Finding the right share of Ta replaced by V for a chosen mean nearest-neighbour distance in Ta2NbN3 (P-62m)

For Ta2NbN3 (P-62m), the aim is a mean nearest-neighbour distance of 1.99 Å, within 0.01 Å. The question is what share of Ta replaced by V gets there, and PBE calculations in SIESTA answer it. Here the choice is restricted: a run can be set up at 0, 25, 50, 75 and 100 %, but nowhere else.

Starting at 50 %, the calculation gives 2.03 Å. With the value too high and no direction yet known, the next calculation goes to 25 %. It returns 2.05 Å.

Going by a straight line through the last two runs, the target should be near 100 %. The nearest setting, 100 %, produces 1.97 Å. A straight line through the last two runs reaches the target at about 81 %. The nearest available setting is 75 %, which gives 1.99 Å. That is within the tolerance, so the search ends after four runs.